Task: among 16 crystals that contain sodium, find one with a Debye temperature of 202 K (tolerance 20 K). Method: MACE-MPA-0, in MACE, one candidate per run. Volume per atom of the candidates, from earlier calculations:

\begin{tabular}{lr}
\hline
candidate & volume per atom (Å³) \\
\hline
Na2LaLuO4 (I-4m2) & 14.77 \\
NaLiS2 (P3m1) & 19.86 \\
NaBSe2 (Amm2) & 25.42 \\
NaSbTeSe (R3m) & 29.56 \\
NaLiNi4O6 (P-3m1) & 9.62 \\
Na2Al3AgO6 (C2/c) & 10.27 \\
BaNaCuO2 (C2/c) & 17.94 \\
NaEuGa6 (P4/mmm) & 20.56 \\
NaSbO3 (cubic perovskite) & 12.47 \\
Na4SeSO8 (F222) & 14.04 \\
NaNdBiI (P4/mmm) & 34.79 \\
NaSr6LiIr2O12 (R32) & 14.32 \\
NaLiTa2Se6 (Cmmm) & 24.04 \\
Na6BiSbO8 (P2) & 13.20 \\
NaLaRu2O6 (Imm2) & 12.04 \\
Na4ZnAsP (R3m) & 25.98 \\
\hline
\end{tabular}

Trend for crystals that contain sodium from earlier results: larger volume per atom, mostly lower Debye temperature. The candidates are chosen accordingly.

First candidate: NaLiS2, with a Debye temperature of 287 K. Since the last result is too high, the next candidate has a larger volume per atom: NaLiTa2Se6, at 24.04 Å³, giving 239 K. A straight line through the last two results puts the target at a volume per atom of about 27.26 Å³. Nearest among those left: Na4ZnAsP (25.98 Å³), which gives 262 K. Against the rule of thumb, Na4ZnAsP moved the result away from the target. Volume per atom alone does not decide, and the search goes on. Since the last result is too high, the next candidate has a larger volume per atom: NaSbTeSe, at 29.56 Å³, giving 184 K. This crystal is the one sought, and the search ends.